Which of 9 crystals of space group P6_3/mmc has a minimum direct gap of 1.541 eV, within 0.200 eV, is determined by calculating the minimum direct gap of one candidate at a time with HSE06@PBE in GPAW 26.7.0. Structural relaxation preceded the calculations and was carried out with r2SCAN+D3(BJ).

Known values of the mean atomic mass are available for all candidates and are given in the following table.

```
candidate,mean atomic mass (u)
SbF5,36
GaS,51
InSe,97
AsF5,28
InS,73
WS2,83
InTe,121
GeC,42
GaSe,74
```

Among crystals of space group P6_3/mmc, a higher mean atomic mass has in earlier results mostly gone with a smaller minimum direct gap, and the choice is made accordingly.

Starting with GaS, the calculated minimum direct gap is 2.691 eV.

Since the value exceeds the target, the search moves to a higher mean atomic mass and takes InS (73 u). Its result is 1.599 eV.

The value is within the tolerance of the target, so this is the crystal that was looked for, and two runs were needed.